We searched for the biaxial strain in the (0001) plane that brought the Fermi velocity of ZrTe2 (CdI2 type) to 5.139 ×10⁵ m/s, within 0.030 ×10⁵ m/s, using LDA calculations performed with Quantum ESPRESSO. The grid of settings comprised 0, +0.75, +1.5 and +2.25 % only.

A first calculation was made at 0 % and gave 5.577 ×10⁵ m/s.
Since the result from the extreme setting used first was too high, all remaining candidates lay on one side of it. The run with +0.75 % followed and yielded 5.355 ×10⁵ m/s.
According to a linear estimate based on the last two runs, the target lay at about +1.48 %. The next run was therefore made at +1.5 %, giving 5.147 ×10⁵ m/s.
With this result inside the tolerance, the search ended.

The following table summarizes every run carried out for this section, in chronological order.

```
strain (%)  mean Fermi velocity (×10⁵ m/s)
0                                    5.577
0.75                                 5.355
1.5                                  5.147
```